The target was a formation energy of −2.874 eV/atom, within 0.100 eV/atom, among 17 crystals that contain silicon. Calculations used PBE in CP2K, one candidate at a time.

The volume per atom of each candidate was known from earlier calculations and is listed below.

| candidate | structure | volume per atom (Å³) |
|---|---|---|
| TiIrSi4 | R-3m | 15.9 |
| ZrSiO4 | P4/nbm | 10.0 |
| Si7Sn3C2 | P3m1 | 21.7 |
| ZrHfSi2 | P2_1/m | 17.4 |
| Si5Ge6Sn | Pm | 23.3 |
| Zr2Si3Ge5 | R3m | 24.6 |
| Al2SiO5 | Pnma | 10.7 |
| CoRu3Si8 | Pm-3m | 14.7 |
| ZrVSi2 | R-3m | 16.8 |
| SrSiGe2S5 | Cm | 23.2 |
| Ta3Ir3SiGe2 | P-6 | 15.6 |
| Na2MoSiO6 | R-3 | 10.2 |
| Si5GeSn2 | R3m | 24.6 |
| Si3C | Pmn2_1 | 14.9 |
| Pt3WSi4 | Pm | 15.3 |
| SiGe2Sn | Pm | 25.8 |
| SiGe3 | P-4m2 | 23.0 |

Earlier results for crystals that contain silicon showed that those with a larger volume per atom mostly had a higher formation energy. This trend guided the choice of candidates. For SiGe3, the first candidate, the result was 0.016 eV/atom. The result lay above the target. The next candidate, ZrSiO4, had a smaller volume per atom (10.0 Å³) and gave −2.965 eV/atom. The match was found here, after two runs.